## Matching a target transverse speed of sound within crystals that contain mercury

The target is a transverse speed of sound of 1.94 km/s, within 0.04 km/s, among 11 crystals that contain mercury. We evaluate the candidates singly with MACE-MPA-0 in MACE. Each candidate comes with a known mean atomic mass, listed below.

```
candidate	mean atomic mass (u)
ZrHgS3 (R-3c)	77.6
Mg3HgSeS3 (P3m1)	56.1
MgZnHg2Te4 (Pmm2)	125.2
Hg3Sb2P4 (P-43m)	107.7
Y4CdAgHg2 (R-3m)	122.1
HgAs2O6 (P-31m)	49.6
ZnHg3Se4 (Cm)	122.9
Cu2HgGeS4 (P1)	66.1
Zn2BeHgS4 (P3m1)	58.6
ZnHgS2 (R3m)	82.5
Mg3HgTe2S2 (P3m1)	74.1
```

Earlier results for crystals that contain mercury show that those with a higher mean atomic mass mostly have a lower transverse speed of sound. This guides the choice of candidates.

ZnHg3Se4 comes first and gives 1.40 km/s. Since the value lies below the target, we choose a lower mean atomic mass and calculate ZrHgS3 (77.6 u), which gives 2.13 km/s. A linear estimate from the last two results suggests a mean atomic mass of about 89.4 u. Among those left, ZnHgS2 is closest with 82.5 u. Its result is 1.92 km/s. That matches the target of 1.94 km/s, and the search stops after three runs.